**Finding the biaxial strain in the (110) plane that gives LaCo2SiGe (I4mm) its wanted volume per atom**

The task: find the biaxial strain in the (110) plane that gives LaCo2SiGe (I4mm) a volume per atom of 16.382 Å³, within 0.020 Å³. We use PBE in VASP. Only the settings -2.25, -1.5, -0.75 and 0 % are available for a run, and the search stays within them.

The first run, at 0 %, gives 16.681 Å³.

At this point the value is too high. The next run uses −1.5 %, because stretching a crystal usually gives it more volume, and it gives 16.383 Å³. The result falls within the tolerance, which completes the search.